Among 12 point defects in crystals that contain chromium, one with a maximum gap near the Fermi level of 0.242 eV is wanted. Results within 0.050 eV count as a match. The maximum gap near the Fermi level comes from PBEsol calculations in the unnamed code, done for one candidate after another.

The table below lists the change in volume per atom of each candidate. These values come from earlier calculations.

| candidate | crystal structure | defect | change in volume (%) |
|---|---|---|---|
| CrF2 | P2_1/c | 4.17% O, −1.2% biaxial strain in the (100) plane | −3.04 |
| MgMnCr4Se8 | F-43m | Co-doped, cell of 28 atoms | −1.57 |
| NaCrSe2 | R-3m | Sb-doped, cell of 28 atoms | 1.46 |
| NaCrS2 | R-3m | Br-doped, cell of 28 atoms | 2.18 |
| CrBO3 | R-3c | Co-doped, cell of 40 atoms | −1.28 |
| Cr2O3 | R-3c | Cl-doped, cell of 40 atoms | 2.70 |
| Li2CrO4 | Cmcm | 12.5% V | 0.43 |
| MnCr2O4 | spinel | Ge-doped, cell of 28 atoms | 0.17 |
| Sr2CrClO4 | Pbcm | Se-doped, cell of 32 atoms | −0.15 |
| NaLiCr2F8 | Immm | Pb-doped, cell of 36 atoms | 6.35 |
| Rb3Cr2Cl9 | P6_3/mmc | Br-doped, cell of 28 atoms | 0.96 |
| MgCr2O4 | I4_1/amd | N-doped, cell of 28 atoms | −0.16 |

Among point defects in crystals that contain chromium, a larger change in volume per atom mostly goes with a larger maximum gap near the Fermi level. This is known from earlier results. It helps us choose the next candidate.

The first candidate is N-doped MgCr2O4. Its maximum gap near the Fermi level comes out as 0.877 eV. The value lies above the target. A crystal with a smaller change in volume per atom is therefore next. This is CrF2 with 4.17% O, at −3.04 %. The result is 0.267 eV. This crystal meets the target. No further candidates need to be checked.